At what biaxial strain in its plane does SnS2 (single layer) have a film height of 2.881 Å, within 0.006 Å? This is determined by calculation, using PET-OMAD-S in UPET. For this study, calculations are possible at -2.4, -1.2, 0, +1.2 and +2.4 % and at no other setting.

Starting at −2.4 %, the value obtained is 3.003 Å. Because the first setting was at the edge of the range and its value was too high, the remaining settings all lie in one direction. 0 % follows and returns 2.942 Å. Drawing a straight line through the two most recent results puts the target near +2.4 %. At +2.4 %, the closest available setting, the result is 2.880 Å. This is within tolerance of the target, so the search ends after three runs.